Among 11 crystals that contain tellurium, a crystal with an effective hole mass of 0.21 mₑ, within 0.01 mₑ, was sought. Candidates were calculated one after another using r2SCAN in the unnamed code. The following values of minimum direct gap, one per candidate, came from earlier calculations.

| candidate | structure | minimum direct gap (eV) |
|---|---|---|
| Cd4HgTe4Se | Imm2 | 0.62 |
| ZnCd4Te4Se | R3m | 0.88 |
| Cu2GeTeS2 | Imm2 | 0.48 |
| Mg2ZnCdTe4 | P3m1 | 1.65 |
| BeCd5Te4Se2 | P3m1 | 0.72 |
| ZnAg2GeTe2Se2 | P1 | 0.54 |
| Na3VTe4 | P-43m | 1.40 |
| CdAg2SiTe4 | I-42m | 0.64 |
| Mg2ZnCd2HgTe6 | C2 | 1.36 |
| CdCuAgSiTe4 | I-4 | 0.62 |
| Cd5HgTe4Se2 | P3m1 | 0.41 |

The choice was guided by earlier results for crystals that contain tellurium: in most of them, a larger minimum direct gap came with a larger effective hole mass.

For the first candidate, Cd4HgTe4Se, the calculated effective hole mass was 0.19 mₑ. To bring the value up toward the target, CdAg2SiTe4 was taken next for its larger minimum direct gap of 0.64 eV. The result was 0.21 mₑ. With a result within the tolerance around the target of 0.21 mₑ, this crystal was taken as the match after two runs.